### Setting the shortest interatomic distance of ZnO (Pm-3n) by varying the pressure

At which pressure does the shortest interatomic distance of ZnO (Pm-3n) reach 1.968 Å, within 0.001 Å? Calculations with PBEsol in the unnamed plane-wave code answer this. Runs can only be done at -2, 0, 0.3, 0.7, 1.5, 3, 5, 7.5 and 10 GPa. Nothing in between is available.

We start at 0 GPa and obtain 1.972 Å. So far the result is too high. It is known that pressure usually brings the atoms closer together. This points to 0.3 GPa as the next setting, and it gives 1.970 Å.

The linear estimate from the last two runs puts the target near 0.60 GPa. We run at 0.7 GPa, the closest setting, and obtain 1.968 Å. That is close enough to the target of 1.968 Å, so the search stops here after three runs.